To find which of 8 crystals of space group I-4 came to a formation energy of −2.828 eV/atom, within 0.060 eV/atom, candidates were calculated singly in the unnamed code with r2SCAN. The following table lists the volume per atom of every candidate, as obtained in earlier calculations.

```
candidate   volume per atom (Å³)
ZnCu2PbSe4                23.916
Lu4GeSnTe2                37.422
BeSO4                     11.633
BeTeO4                    14.821
BeSeO4                    12.863
Zn2SiGeP4                 19.398
ZrHfGe2O8                 10.404
Na2CuPS4                  20.925
```

Earlier results for crystals of space group I-4 showed that those with a larger volume per atom mostly had a higher formation energy, and this guided the choice of candidates.

1. First, ZnCu2PbSe4 was taken, giving a formation energy of −0.414 eV/atom.
2. The value lay above the target, so ZrHfGe2O8, with a smaller volume per atom (10.404 Å³), followed. It gave −2.816 eV/atom.

This was the crystal sought, and the search ended after two runs.